The question is which of 13 crystals of space group Cm has a minimum direct gap of 2.068 eV, within 0.060 eV. The minimum direct gap is calculated one candidate at a time with PBE in SIESTA.

Earlier calculations give the volume per atom for every candidate. The following table lists them.

```
candidate,volume per atom (Å³)
Zn3Cd5Se8,27.95
Pb3TeSeS,31.87
In2SiGeO7,13.00
GaInP2,23.96
Al8AsP7,21.40
Mg3HgS4,24.38
Al5InAs3P3,23.31
LuAl2GaO6,11.60
YScIn2N4,13.25
MgCd2HgTe4,35.48
AlGaS3,19.93
Al2AsP,22.47
AlGa2InO6,11.71
```

Among crystals of space group Cm, a larger volume per atom mostly goes with a smaller minimum direct gap. The search uses this rule to choose the next candidate.

The search begins with MgCd2HgTe4, which gives a minimum direct gap of 0.775 eV. Too low, so we move to a smaller volume per atom. The candidate is Al8AsP7, at 21.40 Å³. The calculation yields 1.549 eV. The target is estimated at a volume per atom of about 11.96 Å³ by a straight line through the last two points, and AlGa2InO6, with 11.71 Å³, is the closest remaining choice. It gives 2.027 eV. The tolerance is met by this crystal. The search took three runs in total.